# In-plane stress of NiCu4 (C2/m) as a function of biaxial strain in the (001) plane

Goal: find the biaxial strain in the (001) plane at which the in-plane stress of NiCu4 (C2/m) reaches -5.554 GPa, within 0.800 GPa. Calculations with PET-OMAD-S in UPET. The grid of settings is fixed at -3, -1.5, +1.5 and +3 %, so every run has to use one of these.

At +1.5 % the result is 2.424 GPa. As more stretching needs more tensile stress, a value that is too high calls for a step toward -3 %. That run gives -7.401 GPa. A straight line through the last two runs reaches the target near -2.2 %. Nearest available setting -1.5 % gives -3.209 GPa. -3 % and -1.5 % are adjacent settings whose results enclose -5.554 GPa. Neither is within tolerance, so the search stops without a match. -3 % is nearer, at -7.401 GPa. By linear interpolation the target would be reached at about -2.3 %.